Screening crystals that contain oxygen by density

Which of 11 crystals that contain oxygen has a density of 2.64 g/cm³, within 0.20 g/cm³? This is found by calculations with CHGNet 0.3.0 in the chgnet package, one candidate at a time.

For each candidate, the mean atomic mass is known in advance. The values are as follows.

| candidate | mean atomic mass (u) |
|---|---|
| MgCdW2O8 (P2) | 52.7 |
| Li2TiMoO6 (R3) | 25.4 |
| LuBO3 (R-3c) | 46.8 |
| LuBiO4 (I4_1/a) | 74.7 |
| V3GeS4O (P-6m2) | 41.1 |
| Cd2As2O7 (C2/m) | 44.2 |
| ScPb2BiO6 (P4/mmm) | 76.4 |
| Lu2O3 (P-3m1) | 79.6 |
| NaVO3 (C2/c) | 24.4 |
| CaSb2O6 (P-31m) | 42.2 |
| Sr3FeTeO7 (I4mm) | 46.5 |

Earlier results are available for crystals that contain oxygen. They show that those with a higher mean atomic mass mostly have a higher density, and the candidates are chosen accordingly. The first choice is Lu2O3, with a result of 10.40 g/cm³. Too high a value is found. Next comes NaVO3, whose mean atomic mass is lower, at 24.4 u. The result is 2.68 g/cm³. With this crystal, the search is complete after two runs.